## Searching among crystals that contain sulfur for a crystal with a set band gap

The task is to find, among 11 crystals that contain sulfur, one with a band gap of 2.76 eV to within 0.08 eV. I run PBE+D3(BJ)+U in VASP for one candidate after another.

For every candidate, the mean atomic mass is known in advance and given below.

```
candidate      structure  mean atomic mass (u)
MgZn3Cd2Se3S3       P31m                    65
MgZn2CdS4           P3m1                    49
Hg4Se3S            P-43m                   134
RbCd2AsS           I-4m2                    83
MgZnSeS             P3m1                    50
RbMg2AsS           I-4m2                    48
Mg4Se3S            P-43m                    46
ZnCdSeS             P3m1                    72
Mg2Zn3CdSe3S3       P31m                    58
ZnHgS2               R3m                    83
Zn4Se3S            P-43m                    66
```

In earlier results for crystals that contain sulfur, the band gap mostly went down when the mean atomic mass went up. This guides the search.

I start with MgZnSeS, which gives 1.90 eV.

Below the target. A crystal with a lower mean atomic mass comes next, Mg4Se3S with 46 u, giving 2.80 eV.

That matches the target of 2.76 eV within the tolerance, and I stop after two runs.